We ask at which biaxial strain in the (001) plane the mean nearest-neighbour distance of AlB2N3 (P-4m2) reaches 1.681 Å, within 0.001 Å. OFR2 calculations in VASP answer this. Calculations are available only at 0, +0.5, +1 and +1.5 %.

The first run, at 0 %, gives 1.669 Å.

The value so far is too low. Since stretching a crystal usually moves its atoms apart, the next run uses +0.5 %. It gives 1.673 Å.

The last two runs suggest, by a straight line, about +1.50 %. The closest setting we can use is +1.5 %. It yields 1.681 Å.

The result lies within the tolerance. The search ends after three runs.

Below, the runs appear in the order in which they were carried out.

```
strain (%)  mean nearest-neighbour distance (Å)
0                                         1.669
0.5                                       1.673
1.5                                       1.681
```